## Search of point defects in crystals that contain germanium for a set value of substitution energy

Which of 10 point defects in crystals that contain germanium has a substitution energy of 0.508 eV, within 0.100 eV? To answer this, the substitution energy is calculated for one candidate at a time with PBEsol in Quantum ESPRESSO.

The following table lists the distance to the site's neighbours of the candidates, drawn from calculations carried out earlier.

```
candidate  crystal structure                      defect  mean distance to neighbours (Å)
In2Ge2O7                C2/m  Ga-doped, cell of 33 atoms                            1.835
Si6Ge5C                 P3m1  Al-doped, cell of 36 atoms                            2.414
Ru4Si3Ge                  R3  Mn-doped, cell of 32 atoms                            2.662
SiGe5N8                   Pm  Sb-doped, cell of 28 atoms                            2.051
Ti2SiGe                 Pmmm  Ga-doped, cell of 32 atoms                            2.754
Si2GeN4                   Pm   B-doped, cell of 28 atoms                            1.610
LiPd2Ge              Heusler  Co-doped, cell of 32 atoms                            2.513
SiGe4Sn3               P-43m  Al-doped, cell of 32 atoms                            2.506
Ge3Pb                  P-4m2  Sb-doped, cell of 32 atoms                            2.674
PdPtGe                  Amm2  Pb-doped, cell of 27 atoms                            2.699
```

The choice is guided by earlier results for point defects in crystals that contain germanium: within that group, those with a larger distance to the site's neighbours mostly show a lower substitution energy.

The first candidate is B-doped Si2GeN4, with a substitution energy of 2.764 eV.

Too high, so the search moves to a larger distance to the site's neighbours. Al-doped Si6Ge5C, at 2.414 Å, yields 0.512 eV.

Being within the tolerance, this crystal satisfies the search, and no further candidates are examined.